Adjusting biaxial strain in the (0001) plane to set the mean nearest-neighbour distance of Cu3BiS3 (R-3)

The question is at which biaxial strain in the (0001) plane the mean nearest-neighbour distance of Cu3BiS3 (R-3) equals 2.3765 Å, to within 0.0010 Å. It is answered by PET-OMAD-S+D3(BJ) calculations carried out in UPET. Runs are available only at the following settings: -1.6, -0.8, 0, +0.8 and +1.6 %.

The first run is made at +1.6 % and gives 2.3824 Å. The current result is too high. It is known that stretching a crystal usually moves its atoms apart. Accordingly, +0.8 % is chosen next. Result: 2.3763 Å. This value lies within the tolerance around the target of 2.3765 Å, so the search stops here.